### Screening films that contain oxygen by ionisation energy

The question is which of 13 films that contain oxygen has an ionisation energy of 6.731 eV, within 0.100 eV. We calculate the ionisation energy one candidate at a time with PBEsol in VASP 6.6.1.

The band gap for each candidate is already known from earlier calculations:

| candidate | crystal structure | film | band gap (eV) |
|---|---|---|---|
| Mg3ZnO4(110) | – | 12 Å, Zn at the surface | 1.3 |
| HfTa2O6(11-20) | P-3m1 | 7.2 Å | 0.3 |
| Al2O3(100) | C2/m | 11.5 Å | 4.4 |
| SrCaO4(100) | I422 | 4.9 Å | 2.3 |
| LiGaO2(001) | I4_1/amd | 10.7 Å | 1.5 |
| LuCrO3(100) | Pnma | 5.5 Å | 0.4 |
| NbInO4(001) | P2/c | 10.3 Å | 2.6 |
| YTaO4(100) | P2_1 | 5.1 Å | 3.0 |
| TiGeO4(100) | I-4m2 | 7.4 Å | 3.1 |
| Mg4ZnO5(110) | I4/m | 14.2 Å | 2.5 |
| Na2SO4(001) | Fddd | 6.2 Å | 4.8 |
| ScGaO3(10-10) | P6_3/mmc | 5.7 Å | 1.4 |
| Ba2CaB2O6(100) | C2/m | 12.6 Å | 3.1 |

Earlier results for films that contain oxygen show that a larger band gap mostly goes with a higher ionisation energy. We use that to guide the choice. For the first candidate, TiGeO4(100), the ionisation energy is 7.365 eV. The result is above target, so a smaller band gap is called for. Mg4ZnO5(110) has 2.5 eV and comes out at 4.772 eV. A straight line through the last two results puts the target at a band gap of about 3.0 eV. Of the crystals left, YTaO4(100) comes nearest, at 3.0 eV, and it gives 6.769 eV. That matches the target of 6.731 eV, and the search ends with this crystal.